The search covers 13 crystals that contain nickel and stops at one whose mean nearest-neighbour distance is 2.56 Å, within 0.02 Å. Calculations use MACE-MPA-0 in MACE 0.3.16, one candidate per run.

The known mean atomic mass of the candidates is as follows.

```
candidate   structure  mean atomic mass (u)
NiSnSe          P2_13                  85.5
MnNi6O8         Fm-3m                  35.7
In3Ni8Bi        P-6m2                  85.2
Ni2As           P-62m                  64.1
Ni12Pd2Pt        C2/m                  74.1
Co2NiSi6         Immm                  38.3
TiGaNiCu         P4mm                  60.0
NaNiO2       P6_3/mmc                  28.4
TiInNi2       Heusler                  70.0
TiNi4As2     P4_2/mnm                  61.8
Ni2Cu3Ag           Pm                  69.3
Co2NiSi6       I4/mmm                  38.3
V4Ni4Si3Pb      P-43m                  60.8
```

Earlier results for crystals that contain nickel show that those with a higher mean atomic mass mostly have a larger mean nearest-neighbour distance. The search uses this to choose the next candidate.

The first run, for TiNi4As2, yields a mean nearest-neighbour distance of 2.39 Å. The result is too low, so the next candidate has a higher mean atomic mass: Ni12Pd2Pt, with 74.1 u. It gives 2.49 Å. A straight line through the last two results puts the target at a mean atomic mass of about 82.7 u. Of the remaining candidates, In3Ni8Bi comes nearest, at 85.2 u, and gives 2.54 Å. The value meets the target 2.56 Å within the tolerance, so this crystal is the result of the search.